### Screening crystals of three elements for a given maximum zone-centre phonon frequency without LO shift

Which of 14 crystals of three elements has a maximum zone-centre phonon frequency without LO shift of 292 cm⁻¹, within 20 cm⁻¹? We compute the maximum zone-centre phonon frequency without LO shift one candidate at a time with PBE in the unnamed code. Each candidate's volume per atom, from earlier calculations:

| candidate | volume per atom (Å³) |
|---|---|
| NbRuN2 (P4/mmm) | 10.41 |
| MnInNi2 (Heusler) | 13.91 |
| HfTi4N5 (R-3m) | 10.04 |
| LiAgF2 (I-42d) | 13.94 |
| Sc3Ga2N5 (C2/m) | 10.89 |
| CoCuSi4 (R-3m) | 13.77 |
| Si4PbC5 (R3m) | 11.96 |
| VWSe4 (Cmmm) | 21.28 |
| YGa3N4 (Cmmm) | 11.11 |
| ZnCuS2 (P3m1) | 18.93 |
| ZnPbSe2 (P3m1) | 30.85 |
| TiAl2Ni (I4/mmm) | 14.20 |
| LaY4N5 (R-3m) | 15.50 |
| HfPtBi (I4mm) | 22.79 |

For crystals of three elements, earlier results mostly pair a larger volume per atom with a lower maximum zone-centre phonon frequency without LO shift, and this guides the search.

We start with CoCuSi4, which gives 356 cm⁻¹. Too high. Next is LaY4N5, with the larger volume per atom of 15.50 Å³, giving 530 cm⁻¹. With LaY4N5, the value went the wrong way, which shows that the volume per atom is not the only factor. We go on. Since the value is too high, we pick HfPtBi with its larger volume per atom (22.79 Å³) and obtain 144 cm⁻¹. A linear estimate from the last two results points to a volume per atom near 19.99 Å³, so we take ZnCuS2 (18.93 Å³), the nearest remaining, and get 317 cm⁻¹. The last two results, joined by a straight line, suggest a volume per atom of roughly 19.49 Å³. The remaining candidate nearest to it, VWSe4 at 21.28 Å³, yields 288 cm⁻¹. The result is within tolerance, so this is the crystal sought, and the search ends after five runs.